# Identifying a candidate with the required minimum optical phonon frequency among crystals of space group R-3m that contain copper

This section searches 9 crystals of space group R-3m that contain copper for one with a minimum optical phonon frequency of 52.78 cm⁻¹ within 2.00 cm⁻¹. Each candidate's minimum optical phonon frequency is calculated in turn with PET-OMat-S, using UPET.

The candidates and their bulk modulus, as obtained in earlier calculations, are tabulated below.

```json
[
  {"candidate": "NiCuRu2", "bulk modulus (GPa)": 219},
  {"candidate": "K4CuAs2", "bulk modulus (GPa)": 15},
  {"candidate": "AlNiCu2", "bulk modulus (GPa)": 138},
  {"candidate": "Co3Cu", "bulk modulus (GPa)": 176},
  {"candidate": "InCuTe2", "bulk modulus (GPa)": 57},
  {"candidate": "Al2Cu3Ru3", "bulk modulus (GPa)": 183},
  {"candidate": "Al2Cu5Rh", "bulk modulus (GPa)": 148},
  {"candidate": "AlGaCu", "bulk modulus (GPa)": 84},
  {"candidate": "Al4CuRu", "bulk modulus (GPa)": 105}
]
```

For crystals of space group R-3m that contain copper, previous results indicate that the minimum optical phonon frequency is mostly higher where the bulk modulus is higher, and the search makes use of this.

1. K4CuAs2 is taken first, and its minimum optical phonon frequency is 42.77 cm⁻¹.
2. The value falls short of the target, so the next candidate should have a higher bulk modulus. InCuTe2, at 57 GPa, gives 44.02 cm⁻¹.
3. With the value below the target, a candidate with a higher bulk modulus is needed, and AlGaCu (84 GPa) gives 60.88 cm⁻¹.

The search ends without a match. Judging by the results so far and the rule used to guide the search, the sought crystal should have a bulk modulus between 57 GPa and 84 GPa, yet none of the untried candidates falls within that range. The closest result was that of AlGaCu, at 60.88 cm⁻¹.